How the biaxial strain in the (010) plane must be set to reach the wanted density in LaCuTeS (P2_1/c)

Problem: at which biaxial strain in the (010) plane does the density of LaCuTeS (P2_1/c) reach 6.469 g/cm³, to within 0.010 g/cm³? This is answered by calculations with r2SCAN in VASP. Calculations can only be run at the following settings: -1.5, -0.75, 0, +0.75 and +1.5 %.

Starting at 0 %, the calculation gives 6.338 g/cm³.

The value so far is too low. Since stretching a crystal usually lowers its density, the next setting to try is -0.75 %, which gives 6.404 g/cm³.

A linear estimate from the last two runs puts the target near -1.49 %. We take the closest setting, -1.5 %, and obtain 6.466 g/cm³.

That is close enough to the target, so we stop here.